Biaxial strain in the (001) plane as a control parameter for the mean nearest-neighbour distance of Si2Ge3Sn (C222)

For Si2Ge3Sn (C222), the biaxial strain in the (001) plane is sought at which the mean nearest-neighbour distance comes to 2.4551 Å, with a tolerance of 0.0020 Å. Each run is a PET-OMat-S calculation in UPET 0.3.1. Calculations are available only at -2, -1, 0, +1 and +2 %.

A first calculation at 0 % yields 2.4759 Å.

So far the value is too high. It is known that stretching a crystal usually moves its atoms apart. The next run accordingly used −1 % and obtained 2.4656 Å.

From a linear estimate through the last two points, the target lies at about −2.0 %. The next run therefore uses −2 % and gives 2.4558 Å.

This lies within the tolerance, and the search ends after three runs.

The following table summarises every run discussed above, listed in the order of execution.

```json
[
  {"strain (%)": 0, "mean nearest-neighbour distance (Å)": 2.4759},
  {"strain (%)": -1, "mean nearest-neighbour distance (Å)": 2.4656},
  {"strain (%)": -2, "mean nearest-neighbour distance (Å)": 2.4558}
]
```